Dependence of the change in volume per atom of HgSe (zinc blende) on pressure

Target: a change in volume per atom of −11.48 % ± 0.40 % for HgSe (zinc blende). Setting varied: pressure. Method: r2SCAN in VASP 6.6.1. Runs are available only at 2, 4, 6 and 8 GPa.

At 2 GPa, the starting point, the result is −3.59 %. A run at one limit of the range gave a value that is too high. The search can only move inward from there. Next comes 6 GPa, with a result of −9.05 %. The last two results, joined by a straight line, point to about 7.8 GPa. We run the nearest available setting, 8 GPa, and obtain −11.23 %. This is within the tolerance, and the search ends.

All runs are collected in the following table, in the order of calculation.

```
pressure (GPa),change in volume (%)
2,-3.59
6,-9.05
8,-11.23
```